Among 13 films that contain nickel, a crystal is sought whose work function is 4.68 eV, within 0.06 eV. Each candidate is calculated in turn with r2SCAN, using VASP. The table below lists the mean nearest-neighbour distance for each candidate, taken from earlier calculations.

```
candidate        crystal structure    film  mean nearest-neighbour distance (Å)
TaNi3(001)                    Pmmn  13.5 Å                                 2.48
CoNiPdSi6(100)                Imm2   3.8 Å                                 2.31
Al2CoNi(100)                  P2_1  13.7 Å                                 2.37
NiAs2(100)                    Pnnm   7.1 Å                                 2.29
Al2Ni(100)                    C2/m  12.8 Å                                 2.49
Zr2Ni(101)                  I4/mcm   6.0 Å                                 2.60
NiPdSiGe(100)               Pmn2_1  10.0 Å                                 2.34
NiPtGe2(100)                Pmn2_1   7.2 Å                                 2.38
NiIrSiGe(110)                 Pmm2   4.5 Å                                 2.38
Ni4Pd(100)                    C2/m  10.8 Å                                 2.43
Ni2PtSi4(11-20)               R-3m   3.7 Å                                 2.26
La2InNi2(100)               P4/mbm   7.5 Å                                 2.59
Al3NiPtRh(110)                P4mm   8.3 Å                                 2.49
```

The choice is guided by earlier results for films that contain nickel: in these, a larger mean nearest-neighbour distance mostly accompanies a smaller work function.

First, Al2CoNi(100) is calculated, giving 4.60 eV. The value lies below the target. The next candidate has a smaller mean nearest-neighbour distance: NiPdSiGe(100), at 2.34 Å, which gives 4.68 eV. With the target at 4.68 eV, this result is close enough, and the search concludes with this crystal.